At what strain along [110] under uniaxial stress does the uniaxial stress of CaF2 (fluorite) come to −1.107 GPa? A result within 0.200 GPa is accepted, and each run is made with WC in Quantum ESPRESSO. It is assumed that runs are possible at -2, -1, +1 and +2 % and at no other settings.

At +2 %, the calculation yields 1.889 GPa.
It is known that more stretching needs more tensile stress. With the current value too high, the setting is therefore moved to −1 %, and −0.991 GPa is obtained.
Since this lies within the tolerance, no further run is needed.